## Searching among crystals of space group P3m1 that contain nitrogen for a given effective hole mass

Which of 10 crystals of space group P3m1 that contain nitrogen reaches an effective hole mass of 0.43 mₑ, within 0.04 mₑ? To answer this, the effective hole mass is calculated with WC in FLEUR, one candidate after another. The crystal structures used in these calculations had previously been relaxed with PBEsol. Earlier calculations have already provided the band gap for every candidate, and these values are collected below.

```
candidate,band gap (eV)
ScGaInN3,1.5
AlBN2,4.1
ScAl3N4,3.0
YAlN2,1.8
GaBPN,0.4
YScN2,1.2
YAlInN3,1.5
ScAl2GaN4,2.9
InBN2,0.8
YAl2GaN4,1.8
```

Earlier results for crystals of space group P3m1 that contain nitrogen show that those with a larger band gap mostly have a larger effective hole mass, and this trend guides the choice of candidates. Starting with YAlN2, the calculation gives an effective hole mass of 1.88 mₑ. Since this is too high, a crystal with a smaller band gap is taken next: GaBPN, with a band gap of 0.4 eV, which gives 0.40 mₑ. It follows that this is the crystal being looked for, found after two runs.